**Matching a required maximum zone-centre phonon frequency without LO shift within a set of crystals that contain tantalum**

Here the search runs over 10 crystals that contain tantalum. The aim is a maximum zone-centre phonon frequency without LO shift of 318 cm⁻¹, within 20 cm⁻¹, and each candidate is calculated separately with r2SCAN in VASP. The mean atomic mass is already known for all candidates. It is listed in the following table.

\begin{tabular}{lr}
\hline
candidate & mean atomic mass (u) \\
\hline
TaAg3 (Cu3Au type) & 126.14 \\
TaMoN (P4/nmm) & 96.97 \\
TiTaC2 (P4/mmm) & 63.21 \\
TaCd2SbAs4 (Pmm2) & 103.40 \\
TaNiSi (half-Heusler) & 89.24 \\
TaPt (Pmma) & 188.01 \\
TaGe2B (P3m1) & 84.25 \\
TaAl3 (I4/mmm) & 65.47 \\
TaNbBi2 (Imm2) & 172.95 \\
TaNbW2 (F-43m) & 160.38 \\
\hline
\end{tabular}

The choice is guided by what earlier results show for crystals that contain tantalum: a higher mean atomic mass usually comes with a lower maximum zone-centre phonon frequency without LO shift.

The search starts with TaGe2B. Its maximum zone-centre phonon frequency without LO shift is 561 cm⁻¹. Since the value is too high, the next candidate is TaNbW2, with a higher mean atomic mass of 160.38 u. Its result is 236 cm⁻¹. Since the value is too low, the next candidate is TaAg3, with a lower mean atomic mass of 126.14 u. Its result is 134 cm⁻¹. Against expectation, TaAg3 ends up further from the target. The mean atomic mass is a guide, not a law, and the search continues. To bring the value up, we move to a lower mean atomic mass and take TaNiSi, at 89.24 u. The calculation gives 305 cm⁻¹. The result meets the target of 318 cm⁻¹ within the tolerance, and this crystal is the one sought.